**A prescribed change in volume per atom for Ti2AlCu (Pmmm) and the pressure required to reach it**

Calculations with PBEsol, performed with VASP, are used to establish at which pressure the change in volume per atom of Ti2AlCu (Pmmm) comes to -9.8 % within 0.3 %. The settings open to calculation are restricted to 4, 8, 12 and 16 GPa.

At 8 GPa, the first run yields -5.4 %. This value is too high. Since a single run does not show in which direction to proceed, a second run is made at 16 GPa. It gives -9.7 %. The search therefore ends at 16 GPa, whose value of -9.7 % satisfies the target of -9.8 %.